Pressure required for a target density of TiCoSb (half-Heusler)

At which pressure does the density of TiCoSb (half-Heusler) reach 7.588 g/cm³, within 0.010 g/cm³? Calculations with rev-vdW-DF2 in CP2K answer this. Calculations are available only at 0, 2, 4 and 6 GPa.

First run: 0 GPa, with 7.395 g/cm³. The value so far is too low. Since pressure raises the density, the next setting is 4 GPa, which gives 7.594 g/cm³. The result is within the tolerance, so the search stops here, after two runs. Interpolation between the runs puts exactly 7.588 g/cm³ at about 3.88 GPa.